Which of these 11 films with (100) faces that contain antimony has a surface energy of 0.58 J/m², within 0.01 J/m²? We calculate the surface energy one candidate at a time with PET-OMat-S+D3(BJ) in UPET 0.3.1.

From previous calculations we know the mean nearest-neighbour distance for every candidate. Here they are:

| candidate | crystal structure | film | mean nearest-neighbour distance (Å) |
|---|---|---|---|
| GaIn2SbAs2(100) | Imm2 | 8.6 Å | 2.564 |
| Al5Sb2P3(100) | I-4m2 | 8.1 Å | 2.411 |
| Ga3Sb2P(100) | Imm2 | 4.2 Å | 2.430 |
| GaIn2Sb3(100) | I-4m2 | 6.8 Å | 2.768 |
| BaCdSbF(100) | P4/nmm | 4.6 Å | 2.703 |
| Ga3SbAs2(100) | I-4m2 | 8.4 Å | 2.495 |
| Ga6Sb2AsP3(100) | C2 | 6.1 Å | 2.413 |
| Ga3Sb2As(100) | I-4m2 | 6.3 Å | 2.573 |
| AlGa2SbAs2(100) | I-4m2 | 4.2 Å | 2.462 |
| AlGa2Sb2As(100) | Imm2 | 8.6 Å | 2.561 |
| MgSb2O6(100) | P4_2/mnm | 9.5 Å | 1.980 |

Earlier results for films with (100) faces that contain antimony show that those with a larger mean nearest-neighbour distance mostly have a lower surface energy. We use this to guide the choice.

First up is Ga3Sb2P(100), with a surface energy of 0.62 J/m². The result is above the target, so the next pick has a larger mean nearest-neighbour distance. That is AlGa2SbAs2(100), with 2.462 Å, and it gives 0.67 J/m². With AlGa2SbAs2(100), the value went the wrong way. So the mean nearest-neighbour distance is only part of the picture, and we continue. To bring the value down to the target, we chose a crystal with a larger mean nearest-neighbour distance, namely AlGa2Sb2As(100) at 2.561 Å. The result is 0.73 J/m². The result for AlGa2Sb2As(100) moved away from the target, against the rule of thumb, so the mean nearest-neighbour distance is not all that matters. We carry on with the search. To bring the value down to the target, we chose a crystal with a larger mean nearest-neighbour distance, namely BaCdSbF(100) at 2.703 Å. The result is 0.63 J/m². The value is too high, so we went for GaIn2Sb3(100), which has a larger mean nearest-neighbour distance of 2.768 Å. It gives 0.58 J/m². That matches the target of 0.58 J/m², so this crystal is our answer and the search is done.